Target: a minimum direct gap of 2.9 eV, within 0.1 eV, among 12 crystals of space group Pmn2_1. Calculations run one candidate at a time, with HSE06@PBE in GPAW. The crystal structures had been relaxed with PBEsol before these calculations. The table gives the mean atomic mass of each candidate, known in advance.

| candidate | mean atomic mass (u) |
|---|---|
| Ba2CdHgTe4 | 137.26 |
| Ga2AsCl | 62.45 |
| RbNaLi2O2 | 25.72 |
| AlCd2AgS4 | 60.99 |
| RuSO | 49.71 |
| ZnCdO2 | 52.45 |
| InCd2AgS4 | 71.97 |
| GaCd2AgS4 | 66.33 |
| In2PBr | 85.13 |
| InHO2 | 36.96 |
| MgHg2S3 | 86.94 |
| HfGeO4 | 52.52 |

Guide for the choice: in earlier results for crystals of space group Pmn2_1, mean atomic mass and minimum direct gap mostly move in opposite directions, a higher mean atomic mass with a smaller minimum direct gap.

The search begins with InCd2AgS4, whose minimum direct gap is 1.8 eV. That is below the target, so the next candidate should have a lower mean atomic mass: RuSO, whose mean atomic mass is 49.71 u. It gives 2.9 eV. The search ends here, with this crystal as the answer.